We want the shortest interatomic distance of Zr (hcp) to equal 2.808 Å, within 0.020 Å. The setting we vary is the pressure. Each run is a PBEsol calculation in the unnamed plane-wave code. Only the following settings can be chosen for a run: -2, -1, 0, 1.8, 4.2, 9, 18, 30, 45 and 60 GPa.

At 0 GPa, the first calculation yields 3.153 Å.

The current value is too high. Here the physics helps, since pressure usually brings the atoms closer together. The next setting is therefore 9 GPa. It gives 3.079 Å.

Let us use a straight line through the last two results. It suggests about 42.0 GPa. The closest setting we can run is 45 GPa. The result there is 2.798 Å.

This is within the tolerance. So the search stops here.

Here are all the runs from this text, one per row, in the order they were made.

```
pressure (GPa)	shortest distance (Å)
0	3.153
9	3.079
45	2.798
```